**Shear strain between [110] and [001] as a control parameter for the mean nearest-neighbour distance of Zn5TeSe4 (I-4m2)**

This section determines the shear strain between [110] and [001] at which the mean nearest-neighbour distance of Zn5TeSe4 (I-4m2) equals 2.469 Å to within 0.001 Å, using r2SCAN calculations in VASP. The available runs are restricted to 0, +1.5, +3 and +4.5 %, and no intermediate settings can be computed.

At +3 %, the first calculation yields 2.472 Å. The value exceeds the target. Since one run does not indicate the direction of change, a second calculation is made at 0 %. It gives 2.480 Å. From a linear estimate based on the last two runs, the target lies at about +4.1 %. The next run is therefore made at +4.5 %, the nearest available setting, and gives 2.469 Å. The target, 2.469 Å, is thus reached within the tolerance after three runs.